**Matching a required minimum direct gap within crystals of space group P-4m2**

The task is to find which of 13 crystals of space group P-4m2 has a minimum direct gap of 1.990 eV, within 0.080 eV. We calculate the minimum direct gap one candidate at a time with MS2 in GPAW. These calculations use structures previously relaxed with PBEsol.

Below, the table shows the mean atomic mass already available for all candidates.

```
candidate  mean atomic mass (u)
YNbO4                      41.0
LaNbO4                     49.3
Ga3InSb4                  101.4
Ga3InAs4                   78.0
HfSnO4                     60.2
MgZnTe2                    86.2
ZnCdSe2                    83.9
GaAlAs2                    61.6
Ga3InB2P6                  44.3
SiGe2Sn                    73.0
ScNbO4                     33.6
Zn2SeS                     60.4
ZrHfO4                     55.6
```

Among crystals of space group P-4m2, those with a higher mean atomic mass mostly have a smaller minimum direct gap, according to earlier results. We use this to choose the next candidate.

The search begins with HfSnO4. Its minimum direct gap comes out at 2.422 eV. To bring the value down, we pick a crystal with a higher mean atomic mass, GaAlAs2 at 61.6 u. It gives 1.557 eV. Too low. The next choice is Zn2SeS, with a lower mean atomic mass of 60.4 u, and it returns 2.009 eV. This crystal fits the target of 1.990 eV, and the search stops here.